Searching crystals of two elements for a target minimum direct gap

We calculate the minimum direct gap of 12 crystals of two elements with r2SCAN in Quantum ESPRESSO, one candidate at a time, until one comes within 0.3 eV of 1.8 eV. We started from structures that had been relaxed with PBE.

The following table gives the mean atomic mass of each candidate, known before the search starts.

| candidate | mean atomic mass (u) |
|---|---|
| Hf8O13 (R-3) | 78 |
| CuCl (rock salt) | 49 |
| SiO2 (rutile) | 20 |
| SiO2 (Pna2_1) | 20 |
| Al2O3 (R-3c) | 20 |
| ZrO2 (Pca2_1) | 41 |
| BeF2 (fluorite) | 16 |
| BaS2 (C2/c) | 67 |
| SiO2 (P6_222) | 20 |
| SiO2 (P3_121) | 20 |
| BeF2 (rutile) | 16 |
| CsAu (CsCl type) | 165 |

In earlier results for crystals of two elements, the minimum direct gap was mostly smaller where the mean atomic mass was higher. We use that to pick the next candidate.

We start with Hf8O13, which gives 0.9 eV.

Since we fell short, the next choice is CuCl, with a lower mean atomic mass of 49 u. Its result is 2.4 eV.

A linear estimate from the last two results points to a mean atomic mass of roughly 61 u. We take BaS2, at 67 u the nearest one left, and obtain 1.9 eV.

The result lies within the tolerance, which makes this crystal the answer.